Search over share of As replaced by Sb for GaIn4As5 (Imm2). Goal: formation energy −0.1771 eV/atom ± 0.0050 eV/atom. Each run uses SevenNet-0 in SevenNet 0.13.0. Runs are available only at 0, 40, 60, 80 and 100 %.

At 80 % the result is −0.1336 eV/atom. This is above the target. To find which way to go, a second run follows at 100 %. It gives −0.1178 eV/atom. From a straight line through the two latest results, the target is expected near 25 %. At 40 %, the nearest setting available, the result is −0.1865 eV/atom. Between 40 % and 80 % lies the target. At 60 % the value is −0.1598 eV/atom. No setting meets the tolerance. The target −0.1771 eV/atom lies between the results of the neighbouring settings 40 % and 60 %, but neither is close enough. The closest is 40 %, at −0.1865 eV/atom. Linear interpolation between the two reaches the target at about 47 %.